The task is to find, among 11 crystals of space group P3m1, one whose minimum direct gap is 2.46 eV to within 0.05 eV. Each candidate is calculated separately with r2SCAN+D3(BJ) in VASP. The crystal structures were relaxed beforehand with PBE+D3(BJ).

We already know the mean atomic mass of each candidate. The values are these:

```
candidate    mean atomic mass (u)
GaInS2                      62.17
Ga3InSeS3                   62.39
Al2Ga5InSe8                 71.82
Ga3InSe3S                   74.12
AlGa2N3                     34.74
Zn2PI                       72.16
AlBN2                       16.45
GaIn3Se3S                   85.39
Ga3InTe2Se2                 92.14
SiPbN2                      65.82
Al4TeSe2S                   53.19
```

Among crystals of space group P3m1, a higher mean atomic mass mostly goes with a smaller minimum direct gap, according to earlier results. We use this to choose the next candidate. We begin with Al4TeSe2S. Its minimum direct gap comes out as 1.82 eV. Since the value is too low, we choose AlGa2N3, whose mean atomic mass is lower, at 34.74 u. Its result is 2.43 eV. Its value matches the target of 2.46 eV within the tolerance, and the search stops after two runs.